Task: find the biaxial strain in the (0001) plane at which the band gap of Mo2TeSeS2 (P3m1) reaches 0.92 eV, within 0.01 eV. Calculations use G0W0@PBE in VASP 6.6.1. All geometries come from a prior relaxation with rev-vdW-DF2. The calculations cover -3, -2, -1 and 0 %. No other settings are available.

We begin at 0 % and get 0.80 eV. The first run used a setting at the end of the range. Its result was too low. Only settings on one side remain. The next run uses −1 %. It gives 0.83 eV. The last step went the right way but not far enough. Next is −3 %, further on. It gives 0.92 eV. The target was 0.92 eV. This result is within the tolerance, so the search stops.